The task is to pick, from 12 crystals of space group R3m that contain carbon, a crystal whose density is 7.09 g/cm³, give or take 0.20 g/cm³. Each candidate is calculated in turn with r2SCAN+rVV10, using VASP.

For each candidate, the mean atomic mass is already available. The table below lists it.

```json
[
  {"candidate": "NbSiC2", "mean atomic mass (u)": 36.3},
  {"candidate": "ZrTaCN", "mean atomic mass (u)": 74.5},
  {"candidate": "Ta4Nb3C7", "mean atomic mass (u)": 77.6},
  {"candidate": "Si4Ge4Sn3C3", "mean atomic mass (u)": 56.8},
  {"candidate": "HfSi4Ge2C3", "mean atomic mass (u)": 47.2},
  {"candidate": "NbVBC", "mean atomic mass (u)": 41.7},
  {"candidate": "NbBiC2", "mean atomic mass (u)": 81.5},
  {"candidate": "NaCNO", "mean atomic mass (u)": 16.3},
  {"candidate": "ZrCrCN", "mean atomic mass (u)": 42.3},
  {"candidate": "Si5Ge3Sn2C4", "mean atomic mass (u)": 46.0},
  {"candidate": "ZrSi4Ge2C3", "mean atomic mass (u)": 38.5},
  {"candidate": "In2CS", "mean atomic mass (u)": 68.4}
]
```

Earlier calculations on crystals of space group R3m that contain carbon show a trend that guides our choice: crystals of this kind with a higher mean atomic mass mostly have a higher density.

To begin, we calculate HfSi4Ge2C3 and obtain a density of 5.62 g/cm³. Too low, so next comes Si4Ge4Sn3C3 with a higher mean atomic mass of 56.8 u, giving 5.16 g/cm³. This is further from the target than before, which the rule of thumb did not predict for Si4Ge4Sn3C3. Clearly, other things besides the mean atomic mass play a part. We keep searching. Since the value is too low, a crystal with a higher mean atomic mass is chosen next. This is In2CS, with 68.4 u, and it gives 5.48 g/cm³. Too low. So the next pick has a higher mean atomic mass. NbBiC2, with 81.5 u, gives 7.01 g/cm³. This falls within the tolerance, so the search is complete after four runs, and this crystal is our answer.